**Steering YTaSi2O8 (I-4m2) towards a target uniaxial stress through the strain along [100] under uniaxial stress**

Our target is a uniaxial stress of 5.977 GPa for YTaSi2O8 (I-4m2), within 0.700 GPa, and the setting to vary is the strain along [100] under uniaxial stress. Each run is a SevenNet-l3i5 calculation in SevenNet. The calculations can only be run at a fixed set of settings, however: -2, -1, +1 and +2 %.

The opening run is made at −2 % and returns −7.274 GPa. Because more stretching needs more tensile stress, a value that is too low points towards −1 %. Running that setting yields −3.495 GPa. We are heading the right way but have not gone far enough, so +1 % comes next. It gives 3.228 GPa. A linear estimate from the last two runs points to roughly +1.8 %, so the next run is at +2 %, the nearest available, giving 6.101 GPa. The result is within the tolerance, so the search finishes after four runs.

The full sequence of calculations, as described above, is set out in the table below.

| strain (%) | uniaxial stress (GPa) |
|---|---|
| −2 | −7.274 |
| −1 | −3.495 |
| 1 | 3.228 |
| 2 | 6.101 |